## Screening crystals that contain tungsten by maximum zone-centre phonon frequency without LO shift

Target: maximum zone-centre phonon frequency without LO shift of 337.93 cm⁻¹, tolerance 20.00 cm⁻¹, among 10 crystals that contain tungsten. Maximum zone-centre phonon frequency without LO shift is computed per candidate, using PET-MAD-S 1.6 in UPET 0.3.1.

Earlier calculations supply volume per atom for all candidates, listed below.

```json
[
  {"candidate": "W2MoSi6 (Fmmm)", "volume per atom (Å³)": 13.3},
  {"candidate": "TiNbAl5W (P4/mmm)", "volume per atom (Å³)": 16.0},
  {"candidate": "WO2 (rutile)", "volume per atom (Å³)": 11.0},
  {"candidate": "Ta2NbWSe8 (P2/m)", "volume per atom (Å³)": 22.1},
  {"candidate": "WMoAsP3 (Cm)", "volume per atom (Å³)": 15.4},
  {"candidate": "Cu3W4 (P6/mmm)", "volume per atom (Å³)": 13.9},
  {"candidate": "Li3WF6 (Fm-3m)", "volume per atom (Å³)": 12.1},
  {"candidate": "Li2WSiO6 (P4/m)", "volume per atom (Å³)": 9.4},
  {"candidate": "NbW5 (Cmmm)", "volume per atom (Å³)": 16.3},
  {"candidate": "AlHgW2O8 (C2/c)", "volume per atom (Å³)": 11.6}
]
```

The choice follows a trend seen before in crystals that contain tungsten. A larger volume per atom there mostly means a lower maximum zone-centre phonon frequency without LO shift. The first crystal calculated is WO2, with a maximum zone-centre phonon frequency without LO shift of 744.65 cm⁻¹. Result too high. Next candidate NbW5, volume per atom 16.3 Å³, larger than before. Result 201.91 cm⁻¹. From a linear estimate, the target lies at a volume per atom of about 15.0 Å³. WMoAsP3 has 15.4 Å³ and yields 451.80 cm⁻¹. Linear estimate: volume per atom near 15.8 Å³. TiNbAl5W, at 16.0 Å³, is nearest among those left and gives 335.30 cm⁻¹. That matches the target of 337.93 cm⁻¹, so this crystal is the answer. Search closed after four runs.